The goal is the pressure that brings the mean nearest-neighbour distance of NaMo2O4 (I4_1/amd) to 2.084 Å, within 0.001 Å. We calculate with PBE in CP2K 2026.2. A run is possible at 0, 3, 6 and 9 GPa, and at no setting in between or beyond.

Starting at 0 GPa, the calculation gives 2.106 Å. So far the result is too high. Because pressure usually brings the atoms closer together, the next run uses 6 GPa and obtains 2.089 Å. The last two runs, joined by a straight line, point to about 7.8 GPa. The closest available setting, 9 GPa, gives 2.084 Å. This value falls within the tolerance of the target, so the search ends here after three runs.